Finding the biaxial strain in the (0001) plane at which Al2FeF9 (P-3m1) reaches a target density

Which biaxial strain in the (0001) plane gives Al2FeF9 (P-3m1) a density of 2.927 g/cm³? We accept results within 0.006 g/cm³. The calculations use GPAW 26.7.0 with PBE. The available settings are -2, -1, 0, +1 and +2 %. Runs at any other setting are not possible.

The first run, at 0 %, gives 2.958 g/cm³.

The last run gives a value that is too high. The next setting follows from the fact that stretching a crystal usually lowers its density. It is +1 %, and it gives 2.930 g/cm³. That is close enough. +1 % gives 2.930 g/cm³, which matches the target of 2.927 g/cm³.